We calculate the electron mean free path at 300 K of 8 crystals of space group P-6 that contain nitrogen one after another, with PBEsol in the unnamed plane-wave code, until one lands within 1 nm of 15 nm. The Drude plasma energy of each candidate is known from earlier calculations and appears below.

```
candidate  Drude plasma energy (eV)
HfTaVN3                       3.157
Ta2WN3                        4.417
ZrTaVN3                       3.193
Ta2NbN3                       3.252
TiTaVN3                       3.174
Ta2VN3                        2.810
Ta2MoN3                       4.245
TaNbVN3                       2.827
```

Earlier results for crystals of space group P-6 that contain nitrogen show a trend: as the Drude plasma energy grows, the electron mean free path at 300 K mostly falls. This trend steers the choice of the next candidate. The first candidate is TiTaVN3, with an electron mean free path at 300 K of 9 nm. The value is too low. Next comes Ta2VN3, with a lower Drude plasma energy of 2.810 eV, and it gives 19 nm. From a straight line through the last two points, the target falls at a Drude plasma energy of about 2.956 eV. We take TaNbVN3 (2.827 eV), the nearest one left, and get 14 nm. This crystal meets the target of 15 nm. The search ends after three runs.